Here the share of Mn replaced by Co is varied until the calculated maximum lasting d-shell moment of Mn3Si (Fm-3m) lies within 0.001 μB of 2.258 μB. All runs use PBEsol+DMFT in w2dynamics. The geometries entering the workflow had already been relaxed using PBEsol, not the method of the property calculations. The DMFT results are for the paramagnetic state at 600 K. The available settings are 0, 4.17, 8.33 and 16.67 %, and runs at any other setting are not possible.

The initial run is made at 4.17 % and returns 2.255 μB.

The value lies below the target. Since one run alone does not reveal the direction, a second run is made at 8.33 %, which gives 2.258 μB.

This result lies within the tolerance around the target of 2.258 μB, so the search stops here after two runs.